### Step by step: setting the minimum direct gap of Si3SnC4 (Amm2) with the strain along [100] under uniaxial stress

At which strain along [100] under uniaxial stress does the minimum direct gap of Si3SnC4 (Amm2) reach 1.159 eV? We allow a tolerance of 0.008 eV and find the answer with PBEsol calculations in VASP. To answer this, we work with a short list of settings: -1.6, -0.8, 0, +0.8 and +1.6 %. No other settings can be used for the runs.

The first run, at -0.8 %, gives 1.212 eV. So far the value is too high. To learn which way to move, we need a second point, and we take it at 0 %. The result is 1.257 eV. The last two runs define a straight line, and that line reaches the target near -1.74 %. The closest setting on offer is -1.6 %. It gives 1.158 eV. That result lies within the tolerance, and we can stop here. The search took three runs.